## Screening crystals that contain phosphorus for a target value of the minimum direct gap

Using PBE in ABINIT, the minimum direct gap is calculated for one candidate after another, in order to find which of 11 crystals that contain phosphorus reaches 1.65 eV within 0.20 eV.

For each candidate, the volume per atom has already been calculated. The values are as follows.

| candidate | volume per atom (Å³) |
|---|---|
| AlIn2P3 (P3m1) | 24.5 |
| Al2InP3 (P3m1) | 22.6 |
| LiPN2 (I-42d) | 9.5 |
| AlGa5P6 (P3m1) | 20.9 |
| AlB2SbP2 (P3m1) | 17.0 |
| NaPF6 (Fm-3m) | 15.7 |
| Ca2SbPO6 (Fm-3m) | 12.2 |
| Pb2SbPO6 (Fm-3m) | 13.0 |
| GaB2P3 (I-4m2) | 14.5 |
| Al3BP2N2 (Pm) | 13.3 |
| AlGaSbP (P3m1) | 25.1 |

Among crystals that contain phosphorus, the minimum direct gap has in earlier results mostly fallen as the volume per atom rises, and the search is guided accordingly.

The first candidate is AlGaSbP, whose minimum direct gap comes out as 0.18 eV. The result lies below the target. The next choice is therefore Al2InP3, whose volume per atom of 22.6 Å³ is smaller. Its result is 1.73 eV. This crystal is therefore the one sought, and the search ends.